# The density of crystals that contain nitrogen and the choice of a candidate

Which of 8 crystals that contain nitrogen has a density of 4.92 g/cm³, within 0.20 g/cm³? The density is calculated with PBEsol in CP2K for one candidate at a time. The mean atomic mass of each candidate is already known and is listed below.

| candidate | mean atomic mass (u) |
|---|---|
| YAl2N3 (P-3m1) | 30.82 |
| Pb3BiN (Pm-3m) | 168.92 |
| HfVMo2N4 (Pmm2) | 59.67 |
| HfTi3N4 (P-6m2) | 47.26 |
| CdGeBiN (P3m1) | 102.01 |
| GaIn2N3 (P3m1) | 56.90 |
| Ta2Nb2V2C5N (Pm) | 60.30 |
| HfMoN2 (P312) | 75.61 |

The choice of candidates rests on earlier results for crystals that contain nitrogen: in these, a higher mean atomic mass usually comes with a higher density. First, GaIn2N3 is calculated. Its density comes out as 6.57 g/cm³. To bring the value down, a crystal with a lower mean atomic mass is needed. YAl2N3, with 30.82 u, gives 4.90 g/cm³. This crystal meets the target, and the search ends after two runs.